# Finding the pressure that gives WS3 (P4/nmm) the wanted volume per atom

I need the pressure at which WS3 (P4/nmm) has a volume per atom of 23.771 Å³, with a tolerance of 0.200 Å³. To find it I ran PBE+D3(BJ) calculations in VASP 6.6.1 at several settings. Only the following settings can be run: 0, 1.5, 3, 4.5 and 6 GPa.

My first setting was 0 GPa, which gives 28.394 Å³. Status: the value is too high. From physics, pressure lowers the volume per atom. I therefore ran 1.5 GPa next, which returned 26.871 Å³. A linear estimate from the last two points puts the target near 4.6 GPa. I ran the closest setting, 4.5 GPa, and got 24.957 Å³. The straight line through the last two results meets the target at about 6.4 GPa. At 6 GPa, the closest setting, the result is 23.744 Å³. That is within tolerance, so I stopped there.